We look for a crystal among 9 crystals of three elements whose volume per atom is 23.53 Å³, within 0.70 Å³. The volume per atom is calculated with PBE, using VASP 6.6.1, for one candidate after the other.

For every candidate, the mean atomic mass is already known. It is given in the following table.

```
candidate,structure,mean atomic mass (u)
HoHgF4,P4/mmm,73.59
Li2AlO2,Amm2,14.57
LiTiH3,I4/mcm,11.57
Ga2SeS3,P4/mmm,52.43
Sr3HfW,Pm-3m,125.04
Nb2Sn2S,P-3m1,91.06
Sr2MgAl3,P6_3/mmc,46.75
Na3TlCl4,I4/mmm,51.89
Be2H3Br,R-3m,16.83
```

We can narrow the search with a trend seen in earlier results for crystals of three elements: those with a higher mean atomic mass mostly also have a larger volume per atom.

For HoHgF4, the first candidate, the calculated volume per atom is 13.46 Å³.

The value lies below the target. We therefore choose a crystal with a higher mean atomic mass, namely Sr3HfW (125.04 u), which gives 38.77 Å³.

From a linear estimate, a mean atomic mass of about 94.06 u should hit the target. Of the remaining crystals, Nb2Sn2S is closest at 91.06 u, and its result is 21.27 Å³.

The search ends without finding the crystal. As the rule guiding the search and the results so far suggest, its mean atomic mass should be between 91.06 u and 125.04 u. No candidate that has not yet been tried lies in this interval. Of the crystals computed, Nb2Sn2S gave the closest value, 21.27 Å³.